## The mean nearest-neighbour distance across crystals of four elements and the crystal closest to a target

Which of these 12 crystals of four elements has a mean nearest-neighbour distance of 2.425 Å, within 0.040 Å? We calculate the mean nearest-neighbour distance one candidate at a time with optB88-vdW in SIESTA. This table gives the known mean atomic mass for every candidate.

| candidate | structure | mean atomic mass (u) |
|---|---|---|
| LiMgPdSn | F-43m | 64 |
| Al3InAsN3 | P3m1 | 39 |
| Ni3IrSi3Ge | Pm | 66 |
| ZrHfNi4Si4 | Cmmm | 62 |
| TaNbMoP3 | Amm2 | 77 |
| Sb2Te2ICl | P3m1 | 110 |
| GeBiSbTe4 | Cm | 131 |
| V2AgSbO6 | R3 | 43 |
| TiSnPb2O6 | P4/mmm | 68 |
| BaCaTi2O6 | P4mm | 37 |
| Ga2In2SbAs3 | R3m | 89 |
| AlGaInN3 | P3m1 | 42 |

Earlier results for crystals of four elements show that those with a higher mean atomic mass mostly have a larger mean nearest-neighbour distance. We use this to choose the next candidate. The first calculation, for LiMgPdSn, gives a mean nearest-neighbour distance of 2.830 Å. That is too high, so the next pick has a lower mean atomic mass: BaCaTi2O6, at 37 u. It gives 2.077 Å. Fit a straight line to the last two results and the target falls at a mean atomic mass of roughly 49 u. We take V2AgSbO6, with 43 u, and get 1.962 Å. The result for V2AgSbO6 moved away from the target, against the rule of thumb, so mean atomic mass is not all that counts. We continue. Since that is too low, we choose ZrHfNi4Si4, with a higher mean atomic mass of 62 u, and obtain 2.401 Å. That is close enough to 2.425 Å. This crystal is the answer, and the search took four runs.